The question is at which number of layers the band gap of HfSeS (P3m1) reaches 0.61 eV, within 0.01 eV. Calculations with LDA in GPAW answer it. The crystal structures had been relaxed with PBE+D3(BJ) before these calculations. Only the settings 1, 2, 3 and 5 layers are available for runs.

The first run is made at 2 layers. It gives 0.51 eV. The value is too low. A single run cannot show the direction. So a second run is made at 5 layers, giving 0.41 eV. The last step went the wrong way. The next run is at 1 layer, on the other side. It gives 0.61 eV. This lies within the tolerance. The search ends after three runs.

Below, the runs are listed in the order in which they were carried out.

| layers | band gap (eV) |
|---|---|
| 2 | 0.51 |
| 5 | 0.41 |
| 1 | 0.61 |